Among 8 crystals with the zinc-blende structure, which one has a maximum zone-centre phonon frequency without LO shift of 246.93 cm⁻¹, within 8.00 cm⁻¹? I find out with SCAN calculations in GPAW, one crystal at a time.

Before starting, I list the volume per atom of the candidates, which earlier calculations have already provided.

<table>
<tr><th>candidate</th><th>volume per atom (Å³)</th></tr>
<tr><td>CdO</td><td>16.18</td></tr>
<tr><td>SiGe</td><td>21.30</td></tr>
<tr><td>TaGe</td><td>24.12</td></tr>
<tr><td>GaSb</td><td>28.40</td></tr>
<tr><td>InSb</td><td>34.35</td></tr>
<tr><td>AlSb</td><td>29.12</td></tr>
<tr><td>BP</td><td>11.62</td></tr>
<tr><td>InAs</td><td>28.14</td></tr>
</table>

Among crystals with the zinc-blende structure, earlier results show that a larger volume per atom mostly comes with a lower maximum zone-centre phonon frequency without LO shift. So I use the volume per atom to decide which candidate to try.

The first candidate is InAs, and its maximum zone-centre phonon frequency without LO shift comes out as 211.88 cm⁻¹. This is too low, so I take a crystal with a smaller volume per atom next: TaGe, whose volume per atom is 24.12 Å³. It gives 249.74 cm⁻¹. That fits 246.93 cm⁻¹ within the tolerance, and the search ends after two runs.